We searched for the isotropic strain that brings the volume per atom of Si (diamond) to 19.5 Å³ within 0.1 Å³, using r2SCAN in the unnamed code. We can run at -3, -2.5, -2, -1.5, -1, -0.5 and 0 % and at no other setting.

At 0 %, the starting value is 20.2 Å³. -1.5 % is run next, because the value is too high and a stretched lattice has more volume per atom. It gives 19.3 Å³.

A straight line through the last two runs reaches the target near -1.17 %. The nearest available setting, -1 %, gives 19.6 Å³. That is within tolerance, so no further run is needed. The search took three runs.